# Screening of crystals of space group Fm-3m that contain sulfur for a given elastic constant C12

This report covers a search among 9 crystals of space group Fm-3m that contain sulfur for an elastic constant C12 of 70.5 GPa within 1.0 GPa. Each candidate is calculated separately with PET-OMat-S in UPET 0.3.1.

The mean nearest-neighbour distance of each candidate is known from earlier calculations and is listed below.

| candidate | mean nearest-neighbour distance (Å) |
|---|---|
| BaLaNi2S6 | 2.4917 |
| LaNi2PbS6 | 2.4695 |
| Sr2CoWS6 | 2.5452 |
| Sr2NiWS6 | 2.5360 |
| Sr2FeSO6 | 1.9516 |
| CrMoS6 | 2.2644 |
| SrLaNi2S6 | 2.4706 |
| LaMgNi2S6 | 2.4432 |
| Ba2SbAsS6 | 2.6796 |

Guiding rule, from earlier results for crystals of space group Fm-3m that contain sulfur: the mean nearest-neighbour distance and the elastic constant C12 mostly move in opposite directions, so a larger mean nearest-neighbour distance points to a lower elastic constant C12.

Sr2NiWS6 is calculated first and gives 65.0 GPa.

The result is too low. BaLaNi2S6, with a smaller mean nearest-neighbour distance (2.4917 Å), follows and gives 60.2 GPa.

Against the rule of thumb, the result for BaLaNi2S6 increased the distance to the target. Mean nearest-neighbour distance does not account for everything, so further candidates are calculated. Since the result is below target, LaNi2PbS6 is chosen for its smaller mean nearest-neighbour distance of 2.4695 Å. It gives 67.5 GPa.

Below target. The next candidate, LaMgNi2S6, has a smaller mean nearest-neighbour distance of 2.4432 Å and returns 70.2 GPa.

The search ends here with this crystal. Total: four runs.